# Adjustment of strain along [0001] under uniaxial stress to meet a minimum direct gap specification for MgZn3Se2S2 (P3m1)

Target: a minimum direct gap of 2.56 eV for MgZn3Se2S2 (P3m1), within 0.01 eV. The setting varied is strain along [0001] under uniaxial stress, and the minimum direct gap is calculated with HSE06 using VASP. The crystal structures had been relaxed with PBE before these calculations. Runs are available only at -2.25, -1.5, -0.75 and 0 %.

First, at -1.5 %: 2.64 eV. Since the value is too high and the direction is not yet known, a second run was made at 0 %. It gives 2.56 eV. The result meets the target (2.56 eV) within tolerance. Search complete.